In6SbAs3P2 (Cm): setting the lattice parameter c through the choice of share of In replaced by Al

Which share of In replaced by Al brings the lattice parameter c of In6SbAs3P2 (Cm) to 8.0677 Å, within 0.0300 Å? Calculations with PBEsol in VASP 6.6.1 can answer this. The available settings are limited to 0, 16.7, 66.7, 83.3 and 100 %, so the answer has to be taken from among these.

At 16.7 %, the calculation gives 8.5512 Å. That is too high, and a single run does not show which way to go, so the next run was at 83.3 %. It gave 8.1487 Å.

Linearly, the target would be reached at about 97 %. The nearest setting available is 100 %, and it yields 8.0627 Å. This meets the target within the tolerance. The search is complete after three runs.